The question is at which share of S replaced by Te the mean nearest-neighbour distance of MgCdS2 (Cm) reaches 2.6505 Å, within 0.0200 Å. Calculations with r2SCAN0 in the unnamed plane-wave code provide the answer. Only the settings 0, 25, 50, 75 and 100 % can be examined, as the runs are restricted to these values.

The first calculation, at 100 %, gives 2.7963 Å. With the first run placed at one end of the range of settings and its result too high, the remaining candidates all lay on one side, and the following run, at 50 %, gave 2.5622 Å. A linear estimate based on the two most recent runs places the target near 69 %, so the next calculation is made at 75 %, the closest available setting. It yields 2.6461 Å. This is close enough to the target of 2.6505 Å, and the search ended after three runs.